## Finding the biaxial strain in the (11-20) plane at which CaSi2 (CdI2 type) reaches a set mean nearest-neighbour distance

Problem: at which biaxial strain in the (11-20) plane does the mean nearest-neighbour distance of CaSi2 (CdI2 type) reach 2.572 Å, within 0.002 Å? Calculations with PBEsol in VASP answer this. Only the following settings are available: -2.25, -1.5, -0.75 and 0 %.

Starting at 0 %, the result is 2.589 Å. Known from physics: stretching a crystal usually moves its atoms apart. With the current value too high, the search moves to -1.5 % and obtains 2.556 Å. A straight line through the last two runs reaches the target at about -0.77 %. The nearest available setting is -0.75 %, which gives 2.573 Å. Here the result meets the target of 2.572 Å within the tolerance, and the search is finished.